The aim is to identify which of 12 crystals of space group R3c has a formation energy of -1.0172 eV/atom within 0.0800 eV/atom. Candidates are calculated one after another with PBE in SIESTA.

Earlier calculations provide the volume per atom for each candidate. These values are collected below.

```
candidate,volume per atom (Å³)
NaNbO3,12.36
MnPbO3,11.73
CaHgF3,17.27
ZnSiO3,8.69
AlGaSe3,22.07
LaBiO3,17.68
Ag3SbSe3,25.46
MgHfO3,11.77
SrHgF3,19.67
K3SbS4,29.98
ZnSnO3,11.91
K3SbSe4,33.30
```

Earlier results for crystals of space group R3c show that those with a larger volume per atom mostly have a higher formation energy. This is used to guide the choice of candidates.

1. For ZnSiO3, the first candidate, the calculated formation energy is -2.0558 eV/atom.
2. This result is below the target, so a crystal with a larger volume per atom is taken next: CaHgF3, whose volume per atom is 17.27 Å³. It gives -2.7235 eV/atom.
3. The calculation of CaHgF3 does not follow the rule of thumb, as the result moved away from the target. Other factors besides the volume per atom are thus involved, and the search continues. A larger volume per atom is sought in the next candidate because the last result lies below the target. This leads to K3SbS4, with 29.98 Å³, which gives -1.0225 eV/atom.

This is within the tolerance around the target of -1.0172 eV/atom, so this crystal is the one sought. The search is ended after three runs.